Question: which of 13 crystals of space group R-3m reaches a mean nearest-neighbour distance of 2.7711 Å, to within 0.0300 Å? Candidates are run one after another with LDA in GPAW.

The candidates and their known values of mean atomic mass are listed below.

| candidate | mean atomic mass (u) |
|---|---|
| NaTiO2 | 26 |
| NaTiS2 | 34 |
| Cd2TeSe | 108 |
| PbSnS2 | 98 |
| Si3Sn | 51 |
| Mg2ZnCu3 | 51 |
| CsICl2 | 83 |
| Li5Zn2 | 24 |
| KBiS2 | 78 |
| SiC | 20 |
| NaTiSe2 | 57 |
| LuOF | 70 |
| AlCu | 45 |

Earlier results for crystals of space group R-3m show that those with a higher mean atomic mass mostly have a larger mean nearest-neighbour distance. This helps decide which candidate to try next.

First up is Si3Sn. Its mean nearest-neighbour distance comes out at 2.4176 Å. Since that is too low, we pick CsICl2, whose mean atomic mass is higher at 83 u. Its result is 2.7671 Å. That matches the target of 2.7711 Å, so the search ends here.